## MgTe (zinc blende): share of Mg replaced by Hg required for a specified band gap

The task is to find the share of Mg replaced by Hg at which the band gap of MgTe (zinc blende) reaches 0.673 eV, within 0.200 eV. Each run is an HSE03 calculation in VASP. A prior relaxation with PBEsol provided the crystal structures for these calculations. Only the settings 0, 25, 50, 75 and 100 % are supported for runs.

Starting at 100 %, the run returns 0.000 eV. Only settings on one side of the first run remain, since that run sat at the end of the range and fell below the target. Running 50 % gives 1.216 eV.

The last two runs define a straight line that meets the target at about 72 %. The nearest possible setting, 75 %, yields 0.568 eV. The result matches the target 0.673 eV within the tolerance, so no further runs are needed.